**Selecting from single layers by electron affinity**

Problem: which of the 10 single layers has an electron affinity of 1.92 eV, to within 0.09 eV? The electron affinity is calculated with r2SCAN in GPAW 26.7.0, one candidate at a time. The geometries used here come from relaxations with r2SCAN+rVV10. The following table lists the band gap for each candidate, taken from earlier calculations.

```json
[
  {"candidate": "Ag2WSe4", "band gap (eV)": 1.31},
  {"candidate": "WS2", "band gap (eV)": 1.97},
  {"candidate": "SiC", "band gap (eV)": 2.90},
  {"candidate": "SnPS3", "band gap (eV)": 1.90},
  {"candidate": "CdI2", "band gap (eV)": 2.92},
  {"candidate": "MoTe2", "band gap (eV)": 1.16},
  {"candidate": "Ge4TeSe3", "band gap (eV)": 1.33},
  {"candidate": "PtTeSe", "band gap (eV)": 0.66},
  {"candidate": "BN", "band gap (eV)": 5.24},
  {"candidate": "HfSnO3", "band gap (eV)": 3.94}
]
```

For single layers, earlier results show the electron affinity is mostly smaller where the band gap is larger. That points the way.

Candidate 1 is Ag2WSe4, with an electron affinity of 3.98 eV.

The result is too high, so a crystal with a larger band gap comes next: HfSnO3, with a band gap of 3.94 eV. It gives 1.89 eV.

This crystal therefore meets the requirement, which ends the search.